Question: which of 10 crystals of space group R-3 has a refractive index of 1.54, within 0.03? Method: PBEsol in Quantum ESPRESSO 7.5, one candidate per run. Earlier calculations provide these values of the band gap:

| candidate | band gap (eV) |
|---|---|
| AlInF6 | 5.27 |
| MgTiO3 | 3.63 |
| CsBrF6 | 4.03 |
| Ba2LaTaO6 | 3.70 |
| ZnCdC2O6 | 3.24 |
| TiZnO3 | 3.07 |
| SrSnO3 | 2.85 |
| Li3AlH6 | 3.35 |
| CsNbF6 | 5.59 |
| NaPF6 | 7.35 |

Earlier data on crystals of space group R-3 link the band gap to the refractive index. A larger band gap there mostly means a lower refractive index. This directs the search. NaPF6 is calculated first. It gives 1.32. Too low. CsNbF6 is chosen next for its smaller band gap of 5.59 eV. The result is 1.49. A straight line through the last two results puts the target at a band gap of about 5.07 eV. Of the candidates left, AlInF6 comes nearest, with 5.27 eV. It gives 1.47. The run for AlInF6 went the wrong way. The band gap evidently does not settle the outcome by itself. As the value is too low, I went on to CsBrF6, whose band gap of 4.03 eV is smaller. The calculation gives 1.55. This crystal is the match. The search took four runs.